Finding the biaxial strain in the (001) plane that gives Sc2AlInN4 (Pmmm) the wanted mean nearest-neighbour distance

This entry tracks the search for the biaxial strain in the (001) plane that brings the mean nearest-neighbour distance of Sc2AlInN4 (Pmmm) to 2.1675 Å, within 0.0020 Å, using PBE calculations in Quantum ESPRESSO. Runs exist for -1.5, -0.75, 0, +0.75 and +1.5 % and for no other settings.

At 0 %, the first result is 2.1709 Å. So far the result is too high. We know that stretching a crystal usually moves its atoms apart, so the search moves to −0.75 %. That run gives 2.1620 Å. The search ends without a match. The target of 2.1675 Å falls between the results for −0.75 % and 0 %, two neighbouring settings, and neither comes close enough. The nearest is 0 % at 2.1709 Å, and a linear estimate puts the target at about −0.29 %.